I looked among 15 crystals that contain nitrogen for a band gap of 1.65 eV, within 0.10 eV. The band gap was calculated for one candidate after another, with LDA in CP2K. I had relaxed the crystal structures with rVV10 before these calculations. The table below gives the known mean atomic mass of every candidate.

| candidate | structure | mean atomic mass (u) |
|---|---|---|
| CoC2S2N2 | C2/m | 25.0 |
| AlB2N3 | Amm2 | 15.1 |
| B6SbN5 | R32 | 21.4 |
| ScB2N3 | R32 | 18.1 |
| Al4B4AsN7 | Pm | 20.3 |
| B2AsN | Imm2 | 27.6 |
| ScB3N4 | Amm2 | 16.7 |
| AlBAsN | P3m1 | 31.7 |
| AlGaBN3 | Amm2 | 24.9 |
| AlB3N4 | R3m | 14.4 |
| B6AsN5 | R32 | 17.5 |
| Ga3In3Sb2N4 | P3m1 | 71.1 |
| B6PN5 | R32 | 13.8 |
| Al3Ga3Sb2N4 | P3m1 | 49.1 |
| H17C20N2ClO4 | P1 | 8.7 |

I relied on a trend seen in earlier results for crystals that contain nitrogen: where the mean atomic mass is higher, the band gap mostly falls. A first run for AlBAsN gives 0.00 eV. That is too low, so I turned next to a crystal with a lower mean atomic mass: H17C20N2ClO4, whose mean atomic mass is 8.7 u. It gives 3.11 eV. A straight line through the last two results puts the target at a mean atomic mass of about 19.5 u. Of the remaining candidates, Al4B4AsN7 comes nearest, at 20.3 u. It gives 0.00 eV. A straight line through the last two results puts the target at a mean atomic mass of about 14.1 u. Of the remaining candidates, B6PN5 comes closest (13.8 u), and it gives 1.71 eV. This is the crystal sought, with a value that matches 1.65 eV within the tolerance.